Which of the indium-doped crystals has the wanted substitution energy

We search 11 indium-doped crystals for a substitution energy of 3.78 eV, within 0.20 eV, calculating one candidate at a time with PBE+D3(BJ) in GPAW. From earlier calculations, the change in volume per atom of each candidate is already known, and the values are listed below.

| candidate | crystal structure | defect | change in volume (%) |
|---|---|---|---|
| Ga4TeSe2S | P3m1 | In-doped, cell of 32 atoms | 1.04 |
| NbWSe4 | P-6m2 | In-doped, cell of 24 atoms | 3.53 |
| ZrHfTeSe3 | Pm | In-doped, cell of 24 atoms | 0.65 |
| NbWTe2Se2 | P-6m2 | In-doped, cell of 24 atoms | 2.17 |
| TaWS4 | P-6m2 | In-doped, cell of 24 atoms | 2.10 |
| MoSnS4 | P-6m2 | In-doped, cell of 24 atoms | 0.00 |
| TiSn3Se8 | P-3m1 | In-doped, cell of 36 atoms | -1.23 |
| TiNbSn2S8 | P3m1 | In-doped, cell of 36 atoms | -0.51 |
| TiMoSeS3 | P3m1 | In-doped, cell of 24 atoms | 2.40 |
| W2Mo2Se5S3 | P3m1 | In-doped, cell of 36 atoms | 2.15 |
| W2Mo2Se3S5 | Cm | In-doped, cell of 24 atoms | 3.47 |

To decide which candidate to try, we rely on earlier results for indium-doped crystals, in which those with a larger change in volume per atom mostly also have a higher substitution energy. The search starts with In-doped TiNbSn2S8, for which the result is 0.65 eV. The result is too low, so we pick In-doped NbWTe2Se2, which has a larger change in volume per atom of 2.17 %. Its calculation gives 2.60 eV. As this falls short, the next choice is In-doped W2Mo2Se3S5, whose change in volume per atom of 3.47 % is larger, and its result is 5.08 eV. On a straight line through the last two points, the target corresponds to a change in volume per atom of about 2.79 %. We therefore take In-doped TiMoSeS3, whose change in volume per atom of 2.40 % is the closest left, and obtain 3.89 eV. The search is thus finished after four runs, since this crystal is the one we set out to find.